Runs with r2SCAN in VASP 6.6.1 determine at which strain along [0001] under uniaxial stress the mean nearest-neighbour distance of Ti9Nb (P-6m2) comes to 2.852 Å, within 0.003 Å. Results can be obtained for -3, -1.5, 0, +1.5 and +3 %, but not for intermediate or other settings.

We start at 0 % and obtain 2.867 Å. The value so far is too high. Since stretching a crystal usually moves its atoms apart, the next setting is -3 %, which gives 2.831 Å. The last two runs, joined by a straight line, point to about -1.3 %. The nearest setting, -1.5 %, gives 2.850 Å. This lies within the tolerance, and the search is complete.